The question is which strain along [001] under uniaxial stress brings the transverse strain of BaZrO3 (cubic perovskite) to −0.507 % within 0.050 %. I calculate this with PBEsol in VASP 6.6.1. I can give results for -2.4, -1.2, +1.2 and +2.4 % only, since these are the settings at which runs are possible.

At +1.2 %, the first result is −0.241 %. Because a crystal that is stretched in one direction usually shrinks across it and the current value is too high, the next setting to try is +2.4 %. It gives −0.473 %. That is close enough to the target of −0.507 %, and the search ends here.